Finding the strain along [0001] under uniaxial stress that gives B6O (R-3m) the wanted density

The goal is a density of 2.73 g/cm³ for B6O (R-3m), with a tolerance of 0.01 g/cm³, and the setting we vary is the strain along [0001] under uniaxial stress. Each run is a MACE-MPA-0 calculation in MACE 0.3.16. We can only run the calculation at a fixed set of settings, namely -4.5, -3, -1.5 and 0 %.

The first run, at 0 %, gives 2.65 g/cm³. The current value is too low. It is known that stretching a crystal usually lowers its density. Following that, the next setting is -3 %, with a result of 2.70 g/cm³. A linear estimate from the last two points puts the target near -4.8 %. So we go to -4.5 %, the closest available setting, and get 2.73 g/cm³. Since this is within the tolerance of the target value, there is no need for another run.

For reference, here is every run in the order it was made.

```
strain (%)  density (g/cm³)
0                      2.65
-3                     2.70
-4.5                   2.73
```